The biaxial strain in the plane normal to [001] at which the volume per atom of Mo3Si (Pm-3n) reaches 14.44 Å³, within 0.03 Å³, is determined from r2SCAN calculations performed with the unnamed plane-wave code. The search was confined to the discrete settings -1.67, -0.67, 0 and +1.11 %.

At 0 %, a value of 14.57 Å³ is obtained. The value obtained so far was too high. Since stretching a crystal usually gives it more volume, the search was moved to −1.67 %, where 14.23 Å³ was obtained. The target is estimated at roughly −0.64 % by a straight line through the last two points. The calculation is performed at the nearest available setting, −0.67 %, giving 14.43 Å³. With this value, the target of 14.44 Å³ is reached within the tolerance after three runs, and the search was stopped.